## Which of the crystals of space group Fm-3m has the required density

Our task is to find, among 12 crystals of space group Fm-3m, a crystal whose density equals 3.2 g/cm³ within 0.2 g/cm³. Calculations with PBEsol in VASP are carried out for one candidate at a time. Each candidate's mean atomic mass is known already, and the table below lists it.

| candidate | mean atomic mass (u) |
|---|---|
| Rb2HgRuF6 | 58.7 |
| Ba2ZnMoO6 | 53.2 |
| Ba2MgWO6 | 57.9 |
| K2SnCl6 | 45.5 |
| Mg2CuAuF6 | 42.3 |
| Na3Li | 19.0 |
| K3InF6 | 34.6 |
| Ba2VSbO6 | 54.3 |
| CdAu3 | 175.8 |
| Ba2YbRuO6 | 64.5 |
| ScPb2SbO6 | 67.7 |
| Li3YBr6 | 58.9 |

Earlier results for crystals of space group Fm-3m show that those with a higher mean atomic mass mostly have a higher density as well. This guides the choice of the next candidate.

We begin with Ba2YbRuO6, for which the calculation gives 7.6 g/cm³.

This is too high, so a crystal with a lower mean atomic mass is taken next: Na3Li, with a mean atomic mass of 19.0 u. It gives 1.0 g/cm³.

Joining the last two results by a straight line, we expect the target at a mean atomic mass of roughly 34.2 u. Among the candidates left, K3InF6 (34.6 u) is nearest, and its result is 3.1 g/cm³.

This meets the requirement, and the search is complete after three runs.